Calculations with the unnamed code, using B3LYP, are employed to determine the pressure at which the lattice parameter c of SiGe (P3m1) equals 16.153 Å to within 0.020 Å. Calculations are, however, available only at 0, 1.5, 3, 4.5 and 6 GPa, so the answer must be drawn from these settings alone.

A first calculation at 0 GPa produces 16.267 Å. Because pressure usually shortens the lattice parameters, a value that is too high indicates which side of the range to explore. The next run, at 3 GPa, yields 16.071 Å. A straight line through the last two runs reaches the target at about 1.7 GPa. The nearest available setting is 1.5 GPa, which gives 16.165 Å. The target of 16.153 Å is thereby met to within the tolerance, and the search stops here.